In this section I try to find which of 13 films that contain silicon has a work function of 4.55 eV to within 0.09 eV, calculating the work function of one candidate after another with r2SCAN in the unnamed plane-wave code.

The table below gives the mean nearest-neighbour distance for each candidate, taken from earlier calculations.

| candidate | crystal structure | film | mean nearest-neighbour distance (Å) |
|---|---|---|---|
| CoIrSiGe(100) | P2_1 | 18.4 Å | 2.32 |
| Zr2Hf4Si3(100) | – | 10 Å, Zr at the surface | 2.68 |
| SiSn2Pb(010) | P2_1/m | 8.9 Å | 2.67 |
| BaSi(100) | Cmcm | 12.3 Å | 2.93 |
| ThRhSi3(100) | I4mm | 8.5 Å | 2.50 |
| La2Co2SiAs(100) | – | 8 Å, As at the surface | 2.45 |
| NiPdSiGe(010) | Pmn2_1 | 17.2 Å | 2.36 |
| Ni4SiGe(010) | – | 10 Å, Ge at the surface | 2.30 |
| TiPtSi(010) | Pnma | 7.6 Å | 2.45 |
| HfTiSi3Ge(100) | C2 | 8.6 Å | 2.56 |
| IrRuSiGe(110) | P4mm | 10.3 Å | 2.49 |
| Pt2Si(10-10) | P-62m | 5.6 Å | 2.37 |
| PdSi(100) | Pnma | 8.3 Å | 2.40 |

For films that contain silicon, earlier results indicate that a larger mean nearest-neighbour distance usually goes together with a smaller work function. This helped in deciding which candidate to try.

1. The first candidate is BaSi(100), whose work function comes out as 3.06 eV.
2. Because the last result is too low, SiSn2Pb(010) was taken next, as its mean nearest-neighbour distance of 2.67 Å is smaller, and the calculation gives 4.58 eV.

This is close enough to the target of 4.55 eV, so this crystal is the one that was sought, found after two runs.